We need the pressure that brings the lattice parameter a of GeSn3C2 (P3m1) to 3.531 Å, within 0.005 Å. Runs are made with rVV10 in the unnamed plane-wave code. We can run at 0, 2, 4 and 6 GPa and at no other setting.

We begin at 0 GPa and get 3.623 Å.

It is known that pressure usually shortens the lattice parameters. The value is too high, so 2 GPa is the next setting. It gives 3.581 Å.

A straight line through the last two runs reaches the target at about 4.4 GPa. The nearest available setting is 4 GPa. It gives 3.547 Å.

The step was too small. Going further, to 6 GPa, gives 3.521 Å.

The search ends without a match. 4 GPa and 6 GPa are neighbours, and their results bracket 3.531 Å. Both miss the tolerance. The closest is 6 GPa at 3.521 Å. Linear interpolation puts the target near 5.2 GPa.